### Search among crystals that contain tantalum for a specified value of the formation energy

A formation energy of −0.56 eV/atom, within 0.05 eV/atom, is sought among 10 crystals that contain tantalum. For this purpose, the candidates are calculated individually with UPET at the PET-MAD-S 1.6 level.

For each candidate, the volume per atom has been obtained in earlier calculations. These values are collected in the table below.

| candidate | structure | volume per atom (Å³) |
|---|---|---|
| Ta3Nb3Al2 | Pmm2 | 17.5 |
| ZrTa4W3C8 | R3m | 11.0 |
| Hf2TaNbN4 | P3m1 | 11.0 |
| HfTa2Nb4N7 | Cm | 11.0 |
| TaW6 | I4/mmm | 16.2 |
| TiTaSi4 | Amm2 | 14.3 |
| Ta4NbN5 | P-6m2 | 10.8 |
| ZrHfTa2S8 | P422 | 19.8 |
| TaWCN | Pmm2 | 10.7 |
| Ti2Ta2Si3Ge | Pm | 15.7 |

Candidates were chosen with reference to earlier results for crystals that contain tantalum, which show that a larger volume per atom mostly goes with a higher formation energy.

For Ta3Nb3Al2, the first candidate, the formation energy is calculated to be −0.21 eV/atom. This result is too high, so a crystal with a smaller volume per atom is taken next: Ti2Ta2Si3Ge, with a volume per atom of 15.7 Å³. It gives −0.38 eV/atom. The straight line through the latest two results reaches the target near a volume per atom of 13.8 Å³. TiTaSi4, whose volume per atom of 14.3 Å³ is the closest of the remaining candidates, is calculated next and gives −0.45 eV/atom. As the value exceeds the target, a candidate with a smaller volume per atom is chosen, namely ZrTa4W3C8 (11.0 Å³), which yields −0.41 eV/atom. Against the expected tendency, ZrTa4W3C8 gives a value further from the target, so the volume per atom cannot be the sole criterion. Further calculations are performed. With the result above the target, TaWCN is selected next for its smaller volume per atom of 10.7 Å³. This yields −0.59 eV/atom. As this value lies within the tolerance of the target, the search among the crystals was concluded with this candidate.